In search of the right pressure: the volume per atom of VHI (P6_3/mmc)

My question here is simple: what pressure brings the volume per atom of VHI (P6_3/mmc) to 21.6 Å³, give or take 0.1 Å³? To find out, I ran PBE calculations in GPAW 26.7.0. Only the following settings could be computed: 0, 2, 4 and 6 GPa.

I began with 0 GPa, which gives 23.8 Å³.

So far the value was too high. It is well established that pressure lowers the volume per atom, so the next setting to try was 4 GPa, and it gave 21.7 Å³.

This falls within the tolerance, and I stopped there.